Finding a wanted maximum zone-centre phonon frequency without LO shift among crystals that contain zirconium

We search 12 crystals that contain zirconium for a maximum zone-centre phonon frequency without LO shift of 430.56 cm⁻¹, within 20.00 cm⁻¹. Each candidate is calculated in turn with PET-OMAD-S in UPET 0.3.1.

The table below gives the known mean atomic mass for each candidate.

| candidate | structure | mean atomic mass (u) |
|---|---|---|
| Zr2GaBi | Amm2 | 115.29 |
| Zr3Hf2VN6 | P3m1 | 63.80 |
| Zr4ZnPt | C2/m | 104.23 |
| ZrMoSi4 | Cmme | 49.92 |
| ZrHf2N4 | R3m | 72.03 |
| Zr4As5P3 | Pm | 69.37 |
| Zr4AuP | P4/mcc | 98.81 |
| ZrSi | Pnma | 59.65 |
| ZrSi5Ge3C3 | P3m1 | 40.46 |
| ZrGeO4 | I4_1/a | 37.98 |
| ZrNbSi2 | Pmc2_1 | 60.08 |
| ZrTiMo2Si8 | Pm | 46.31 |

Earlier results for crystals that contain zirconium show that those with a higher mean atomic mass mostly have a lower maximum zone-centre phonon frequency without LO shift. This guides the choice. ZrMoSi4 is calculated first. The maximum zone-centre phonon frequency without LO shift is 359.46 cm⁻¹. To bring the value up, a crystal with a lower mean atomic mass is chosen. This is ZrSi5Ge3C3 (40.46 u), which gives 756.17 cm⁻¹. The linear estimate for the mean atomic mass is about 48.22 u. ZrTiMo2Si8 comes closest among the remaining candidates, at 46.31 u. Result: 432.24 cm⁻¹. This crystal matches the target. No further candidates are needed.